The aim is a band gap of 3.97 eV for TiSi2GeO8 (P-1), within 0.01 eV, by changing the pressure. Each setting was calculated with GLLB-SC, using GPAW 26.7.0. Before these calculations, the structures were relaxed with r2SCAN, which is a different method from the one used for the values here. One thing to be aware of is that the setting cannot be varied freely. Runs are possible at 0, 4, 8, 12 and 16 GPa and at no other values.

Starting at 0 GPa, the value is 3.87 eV. Starting at an extreme setting has a useful consequence here: the value was too low, so every remaining candidate lies on the same side. The next run used 8 GPa and returned 3.91 eV. If the value changed linearly, the target would be reached near 20.0 GPa. So the next run is at 16 GPa, the nearest setting available, giving 3.97 eV. Since this is within the tolerance, the search is finished, with three runs in total.